## Effective electron mass among crystals that contain cadmium

The search looked for an effective electron mass of 0.27 mₑ, within 0.02 mₑ, among 12 crystals that contain cadmium. Each candidate was calculated in turn in VASP at the r2SCAN+D4 level.

The minimum direct gap of each candidate, known from earlier calculations, was as follows.

| candidate | minimum direct gap (eV) |
|---|---|
| Be4CdSe2S3 (R3m) | 2.54 |
| Cd3H4O5 (P-3m1) | 1.43 |
| Zn4CdSe2S3 (R3m) | 1.82 |
| CdHgS2 (P-4m2) | 0.63 |
| Mg4CdSe2S3 (R3m) | 2.81 |
| CdAs2 (I4_122) | 1.17 |
| Zn3CdTe2Se2 (Pm) | 1.16 |
| Cd3Bi2S2Cl8 (C2/m) | 3.12 |
| Zn3Cd2TeSe4 (Imm2) | 1.06 |
| MgCd2Te2Se (Cm) | 1.57 |
| CdTe (zinc blende) | 1.20 |
| KCdF3 (cubic perovskite) | 5.63 |

For crystals that contain cadmium, earlier results indicated that the effective electron mass was mostly larger where the minimum direct gap was larger. This rule guided the search.

1. The calculation for CdAs2, the starting candidate, gave 0.22 mₑ.
2. Too low. The search moved to a larger minimum direct gap and chose Cd3H4O5, at 1.43 eV, which gave 0.28 mₑ.

As this crystal met the target of 0.27 mₑ, it was taken as the result of the search.